We searched for the number of layers that brought the band gap of WSe2 (R3m) to 1.196 eV, to within 0.020 eV, using revPBE calculations in GPAW 26.7.0. All crystal structures had been relaxed beforehand using rev-vdW-DF2. Only a fixed set of settings was available for the simulations: 1, 2, 3 and 4 layers.

A first calculation at 2 layers yielded 1.429 eV.

The value was above the target, but one run gave no direction, so the next was made at 1 layer, giving 1.624 eV.

The change was in the wrong direction, so 3 layers was tried next and gave 1.250 eV.

The result moved toward the target without reaching it, so the search continued to 4 layers, which gave 1.185 eV.

This matched 1.196 eV closely enough, and the search was complete.